Target: a work function of 4.195 eV ± 0.040 eV. Candidates: 13 films that contain indium. Method: PBE, VASP, one candidate per run. For each candidate, the mean nearest-neighbour distance is already available from previous calculations, as follows.

```
candidate           crystal structure                     film  mean nearest-neighbour distance (Å)
GaInN2(10-10)                    R-3m                    5.5 Å                                1.984
Al3InCu2(110)                    Fmm2                    4.4 Å                                2.528
In3BiSb2(100)                       –   7 Å, Sb at the surface                                3.132
In3Sn2(110)                      C2/m                    9.2 Å                                3.088
Al4In(110)                     I4/mmm                    6.3 Å                                2.904
In7Pb2(111)                         –  10 Å, Pb at the surface                                3.150
InNi3CuSn(001)                      –  13 Å, In at the surface                                2.537
In2Au7(111)                         –   9 Å, In at the surface                                2.824
Na3Y3InTl2Ag3(110)                  –   8 Å, Tl at the surface                                3.114
InAu2SnSb2(11-20)                 R3m                    9.7 Å                                2.814
La3In(111)                          –   9 Å, In at the surface                                3.443
MgInPd2(110)                        –   9 Å, In at the surface                                2.731
In3Fe2(001)                         –  12 Å, Fe at the surface                                2.577
```

Earlier work on films that contain indium shows that a larger mean nearest-neighbour distance is mostly found together with a smaller work function, and this is used to direct the search.

First to be calculated is GaInN2(10-10), with 4.790 eV. Since the value lies above the target, InNi3CuSn(001) is chosen for its larger mean nearest-neighbour distance of 2.537 Å. Its result is 4.190 eV. The crystal sought has thus been found, and the search is complete.